### A crystal with a given volume per atom among crystals of the ReO3 type

We search 13 crystals of the ReO3 type for a volume per atom of 16.76 Å³, allowing 0.70 Å³. One candidate at a time is calculated with PBE in Quantum ESPRESSO. Known values of the mean atomic mass for the candidates are listed here.

```
candidate,mean atomic mass (u)
BiF3,66.49
YF3,36.48
AlCl3,33.33
WO3,57.96
LuF3,57.99
ScBr3,71.17
Cu3N,51.16
AlF3,20.99
WSe3,105.19
MoO3,35.99
ScF3,25.49
ReO3,58.55
WS3,70.00
```

Among crystals of the ReO3 type, a higher mean atomic mass mostly goes with a larger volume per atom, as earlier results show. The search uses this to pick candidates.

Starting with BiF3, the volume per atom comes out as 23.77 Å³.

The value exceeds the target. A crystal with a lower mean atomic mass is next, YF3 with 36.48 u, and it gives 20.97 Å³.

Too high, so we move to a lower mean atomic mass. For ScF3, with 25.49 u, the result is 16.73 Å³.

The match is within the tolerance, so the search over crystals is complete.